The strain along [001] under uniaxial stress needed for a given mean nearest-neighbour distance of In2AsP (P-4m2)

At which strain along [001] under uniaxial stress does the mean nearest-neighbour distance of In2AsP (P-4m2) reach 2.5709 Å, within 0.0005 Å? Calculations with PBEsol in Quantum ESPRESSO 7.5 answer the question. Calculations are available only at -2, -1, 0, +1 and +2 %.

The calculation at 0 %, the first in the series, gives 2.5747 Å.

So far the value is too high. It is known that stretching a crystal usually moves its atoms apart, and this points to -1 % as the next setting. The calculation there gives 2.5725 Å.

Drawing a straight line through the last two results puts the target near -1.7 %. The run is made at -2 %, the nearest available setting, and gives 2.5707 Å.

The result is within the tolerance, and with that the search is complete after three runs.